I searched for the shear strain between [010] and [001] at which the mean nearest-neighbour distance of GeSnS4 (P2/m) is 2.452 Å, give or take 0.002 Å, using PBE+D3(BJ) in VASP 6.6.1. Keep in mind that the calculations can only be done at 0, +2.25, +4.5 and +6.75 %.

The first run, at 0 %, gave 2.463 Å. After the first result came back too high at an end of the range, the search could only go one way. +4.5 % was next in line and returned 2.442 Å. Drawing a straight line through the last two results puts the target near +2.4 %, so I went to the closest setting, +2.25 %, and got 2.453 Å. That was close enough, so the search ended after three runs.